The aim is a strain normal to the plane of -0.5 % for Mn5Ir2Mo (Amm2), within 0.1 %, and the setting to vary is the biaxial strain in the (010) plane. Each run is a PBEsol calculation in VASP. The runs I have available cover -1.6, -0.8, +0.8 and +1.6 % and nothing in between.

My first calculation is at -0.8 %. It gives 0.7 %. I have a value that is too high. Because a crystal that is stretched in a plane usually gets thinner across it, the next setting to try is +0.8 %, and it yields -0.6 %. That is within the tolerance, so I stop here. Interpolated between the runs, the setting for exactly -0.5 % comes to about +0.677 %.